The target is a minimum direct gap of 4.4 eV, with a tolerance of 0.1 eV, among 10 crystals that contain zirconium. Each candidate is calculated in turn with PBEsol in VASP 6.6.1.

Listed below is the formation energy of the candidates, as found in earlier calculations.

```
candidate           formation energy (eV/atom)
BaZr2PbO6 (P4/mmm)                     -2.9745
ZrHfO4 (P2_12_12)                      -3.5799
Zr2NiPtSn2 (R3m)                       -0.8961
ZrHfSiSnO8 (Pmmm)                      -2.7691
Ba2ZrPbO6 (Fm-3m)                      -2.6018
ZrSnPb2O6 (Fm-3m)                      -2.0207
ZrHfGe2O8 (P-4m2)                      -2.5845
Zr2HfPb3O9 (P3m1)                      -2.6025
Zr2SiSnO8 (Cmm2)                       -2.7906
Ca2ZrSnO6 (R3m)                        -2.7692
```

Within crystals that contain zirconium, earlier results point to a smaller minimum direct gap for those with a higher formation energy, in most cases. This serves as a guide in the search. Starting with Zr2SiSnO8, the calculation gives 2.8 eV. Since the value is below the target, a candidate with a lower formation energy is chosen: ZrHfO4, at -3.5799 eV/atom. Its result is 4.4 eV. With this result, the search has found its crystal.